The aim here is to find the biaxial strain in the (0001) plane at which the density of ZrHf3Nb2N6 (P3m1) reaches 10.571 g/cm³, within 0.020 g/cm³. This is done with calculations using PBE in VASP 6.6.1. Calculations can only be carried out at the following settings: -1.2, 0, +1.2 and +2.4 %.

At 0 %, the first calculation gives 10.835 g/cm³. Because stretching a crystal usually lowers its density, and the value at this point is too high, it makes sense to move to +2.4 %. This run gave 10.584 g/cm³. This result is close enough to the target of 10.571 g/cm³, and the search stops after two runs.